Adjusting the thickness of a film with (10-10) faces to give CdTe (wurtzite) a chosen minimum direct gap

The aim is a minimum direct gap of 2.037 eV for CdTe (wurtzite), within 0.030 eV, by changing the thickness of a film with (10-10) faces. Each setting was calculated with HSE06@PBE, using GPAW 26.7.0. Before these calculations, the structures were relaxed with PBE, which is a different method from the one used for the values here. One thing to be aware of is that the setting cannot be varied freely. Runs are possible at 4, 8.1, 12.1 and 16.2 Å and at no other values.

A first run at 12.1 Å gives 1.829 eV.
That lies below the target, and from one run there is no way to know the right direction. So I checked 16.2 Å, and it gives 1.702 eV.
That was the wrong direction. On the other side, at 8.1 Å, the value is 2.017 eV.
This is close enough to the target of 2.037 eV, and the search ends after three runs.